Finding a crystal with the right band gap among films that contain aluminium

The question here is which of 10 films that contain aluminium has a band gap of 0.33 eV, within 0.06 eV. We calculate the band gap one candidate at a time with r2SCAN in VASP 6.6.1. The table below lists the mean nearest-neighbour distance for each candidate, taken from earlier calculations.

| candidate | crystal structure | film | mean nearest-neighbour distance (Å) |
|---|---|---|---|
| Al2O3(100) | C2/m | 17.2 Å | 1.78 |
| HfAl(110) | Cmcm | 6.2 Å | 2.73 |
| Ga3AlAs4(11-20) | P3m1 | 10.0 Å | 2.43 |
| AlGa2Sb3(100) | I-4m2 | 6.6 Å | 2.66 |
| Al2In2BP5(010) | Cm | 7.7 Å | 2.22 |
| Al3BiSbAs(11-20) | P3m1 | 6.4 Å | 2.57 |
| Al3As2P(110) | – | 12 Å, P at the surface | 2.39 |
| TiNbAl2Ru(110) | I4mm | 4.3 Å | 2.57 |
| Al2GaAs3(010) | Imm2 | 12.1 Å | 2.44 |
| TiAl2Co(11-20) | R3m | 5.7 Å | 2.39 |

For films that contain aluminium, earlier results suggest that a larger mean nearest-neighbour distance mostly goes with a smaller band gap. That tells us which candidate to try. We start with Al2GaAs3(010), and its band gap comes out as 1.38 eV. Too high. AlGa2Sb3(100), whose mean nearest-neighbour distance is 2.66 Å, is larger in mean nearest-neighbour distance and gives 0.29 eV. This result is close enough to 0.33 eV, which makes it the crystal we were after.